### Searching crystals with the wurtzite structure for a target band gap

The target is a band gap of 1.2 eV with a tolerance of 0.1 eV, among 9 crystals with the wurtzite structure. Calculations use r2SCAN+rVV10 in the unnamed code, one candidate at a time.

The mean atomic mass of each candidate is already known:

```
candidate  mean atomic mass (u)
SnC                       65.36
GaP                       50.35
InAs                      94.87
AlN                       20.49
GaAs                      72.32
ZnS                       48.72
InP                       72.90
GaN                       41.87
MgS                       28.18
```

The choice follows a trend from earlier results for crystals with the wurtzite structure: where the mean atomic mass is higher, the band gap is mostly smaller.

The first calculation, for GaN, gives a band gap of 2.4 eV. To bring the value down, the next choice has a higher mean atomic mass: SnC, with 65.36 u, giving 1.2 eV. This crystal is the one that was looked for, so the search ends after two runs.